**Searching crystals that contain zirconium for a target formation energy**

Task: among 9 crystals that contain zirconium, find one with a formation energy of -1.16 eV/atom, within 0.10 eV/atom. I compute one candidate at a time, using LDA in SIESTA 5.4.2.

Each candidate's mean nearest-neighbour distance, taken from earlier calculations, is shown below.

```
candidate   structure  mean nearest-neighbour distance (Å)
ZrWTeS3          P3m1                                 2.53
ZrSiSnC          P3m1                                 2.31
Zr4CN            P2/c                                 2.24
ZrHfTiNbO8         P2                                 1.98
LiZr4CuSb6      I-42m                                 2.85
Zr3Si3N8         R-3m                                 1.89
ZrReTe2S2       P-6m2                                 2.63
ZrHfSi2O8         I-4                                 1.73
Zr2TiWSi4        Pmm2                                 2.57
```

Previous results for crystals that contain zirconium link mean nearest-neighbour distance and formation energy. Those with a larger mean nearest-neighbour distance mostly have a higher formation energy, and I choose on that basis.

ZrHfTiNbO8 comes first. It gives -3.53 eV/atom. That is below the target. Next is ZrReTe2S2, with a larger mean nearest-neighbour distance of 2.63 Å. Result: -0.71 eV/atom. A straight line through the last two results puts the target at a mean nearest-neighbour distance of about 2.53 Å. Of those left, ZrWTeS3 comes nearest, at 2.53 Å. It gives -1.09 eV/atom. That is the crystal sought. I needed three runs to find it.